# Finding the pressure at which LiSn2BiO6 (R3) has the desired effective electron mass

Calculations with PBE, run in CP2K, are used to find the pressure that gives LiSn2BiO6 (R3) an effective electron mass of 0.994 mₑ within 0.007 mₑ. The structures used were those relaxed previously with PBEsol, a separate method. Runs may be made at 0, 2, 4, 6 and 8 GPa. No other settings are possible.

At 0 GPa, the first calculation yields 1.014 mₑ. The first value, obtained at the extreme setting, exceeds the target. Only one side is left open, and the next run, with 2 GPa, gives 0.979 mₑ. No setting meets the tolerance. The target of 0.994 mₑ lies between the results for 0 GPa and 2 GPa, which are neighbouring settings, but neither result is close enough. The closer of the two is 2 GPa, with 0.979 mₑ. A straight line between the two results reaches the target at about 1.1 GPa.